The aim is the biaxial strain in the (001) plane that brings the band gap of Cs2AlGaS4 (C2) to 3.06 eV within 0.01 eV. The calculations use rev-vdW-DF2 in CP2K 2026.2. Calculations are available only at -2.4, -1.2, 0, +1.2 and +2.4 %.

We begin at 0 %, which gives 3.02 eV. The result lies below the target. To establish the direction, a second run at −2.4 % is needed, and it gives 3.10 eV.

A straight line through the last two runs reaches the target at about −1.2 %. The nearest available setting, −1.2 %, gives 3.06 eV. This value falls within the tolerance, and no further runs are needed.